**Selecting from crystals that contain zinc by their effective hole mass**

Here we search among 15 crystals that contain zinc for one with an effective hole mass of 0.446 mₑ, within 0.030 mₑ. Each candidate is calculated in turn with r2SCAN in VASP.

Before starting, we gather the minimum direct gaps of the candidates from earlier calculations, as shown in the table below.

```
candidate	structure	minimum direct gap (eV)
Zn2AlPN4	I-4	4.0
MgZnCdS3	P3m1	2.3
MgZnSe2	Pmc2_1	2.5
Mg5ZnO6	Cmmm	4.8
Zn4CdS5	P3m1	1.9
ZnSiO3	Imm2	3.3
ZnAg2SiS4	I-42m	1.8
Zn2CdS3	Cmc2_1	2.3
ZnGa2SnN4	Pm	0.6
Zn2Cd3Se5	R3m	1.1
Zn2BeHg3Se6	Cm	0.4
Zn3BeS4	P3m1	3.2
Mg3ZnSe4	P-43m	2.8
ZnCdSeS	Pm	1.4
Zn4CdS5	R3m	2.1
```

Previous results for crystals that contain zinc point to a simple trend, in which those with a larger minimum direct gap mostly also have a larger effective hole mass. The choice of candidates follows this trend.

We start with Mg3ZnSe4, which gives 0.488 mₑ.

That is too high, so next comes a crystal with a smaller minimum direct gap: MgZnSe2, whose minimum direct gap is 2.5 eV. It gives 0.456 mₑ.

This crystal meets the target of 0.446 mₑ within the tolerance, which ends the search after two runs.